## Finding the biaxial strain in the (001) plane at which ZnCoNiSn (P4mm) has a desired volume per atom

The aim was to find the biaxial strain in the (001) plane at which ZnCoNiSn (P4mm) attained a volume per atom of 13.840 Å³ within 0.030 Å³. Calculations were performed with PET-OMat-S in UPET 0.3.1. Only the settings -2.4, -1.2, 0, +1.2 and +2.4 % were available for the calculations.

A first calculation was performed at +1.2 % and yielded 14.002 Å³. Because stretching a crystal usually gives it more volume and the last result was too high, the search proceeded to 0 %. This run gave 13.859 Å³. This value fell within the tolerance, so the search was concluded after two runs.